The pressure that brings the Debye temperature of La2O3 (P-3m1) to 337.48 K ± 2.00 K is sought, using PBEsol in Quantum ESPRESSO 7.5. Permitted settings for the runs are 0, 2, 4, 6 and 8 GPa. Intermediate values are not available.

Starting at 6 GPa gives 368.62 K. The result exceeds the target. A second run at 4 GPa, to find the direction, gives 359.92 K. From a straight line through the last two points, the target lies near -1.2 GPa. At 0 GPa, the nearest setting, the result is 337.94 K. That meets the target within the tolerance. The search stops here after three runs.